Search over biaxial strain in the (001) plane for TiTaVSi6 (P2). Target density: 6.02 g/cm³ ± 0.01 g/cm³. Method PBE, program SIESTA 5.4.2. Only -3, -2, -1 and 0 % are open for calculation.

First run at -2 % gives 6.12 g/cm³.

Current result: too high. Because stretching a crystal usually lowers its density, 0 % is the setting to try next. The run gives 5.93 g/cm³.

A straight line through the last two runs reaches the target near -0.9 %. Nearest available setting -1 % gives 6.03 g/cm³.

Close enough to the target of 6.02 g/cm³. Search finished.

For reference, the full sequence of runs is collected in the following table.

```
strain (%)	density (g/cm³)
-2	6.12
0	5.93
-1	6.03
```